Using MACE-MPA-0 in MACE 0.3.16, I calculate the shear modulus of 13 crystals of space group Pmmm one at a time until one reaches 104.18 GPa within 4.00 GPa.

From earlier calculations I already have the volume per atom for every candidate:

| candidate | volume per atom (Å³) |
|---|---|
| Al6Cu5Ag | 14.0 |
| TaCoIrRu | 14.1 |
| AlIn3N4 | 11.9 |
| TiAl2Mo | 15.5 |
| Ti2SiGe | 15.5 |
| TiNb3O8 | 11.9 |
| NbMoB4 | 9.1 |
| Hf3VN4 | 11.1 |
| TiNb2VO8 | 11.6 |
| Hf2TiTaSi4 | 16.4 |
| CrFeNi2 | 11.4 |
| Co2Ni3Pt3 | 12.9 |
| FePt2Mo | 14.8 |

Earlier results for crystals of space group Pmmm show that those with a larger volume per atom mostly have a smaller value of shear modulus. I use this to choose the next candidate. For Al6Cu5Ag, the first candidate, the shear modulus comes out as 24.27 GPa. The result is below the target. Next is Hf3VN4, with a smaller volume per atom of 11.1 Å³, which gives 121.14 GPa. Linear estimate from the last two runs: a volume per atom of about 11.6 Å³. Of those left, TiNb2VO8 (11.6 Å³) is nearest and gives 70.51 GPa. The straight line through the last two results crosses the target at a volume per atom near 11.3 Å³. The nearest candidate still open is CrFeNi2, with 11.4 Å³, and its result is 103.53 GPa. That matches the target of 104.18 GPa within the tolerance, and I stop after four runs.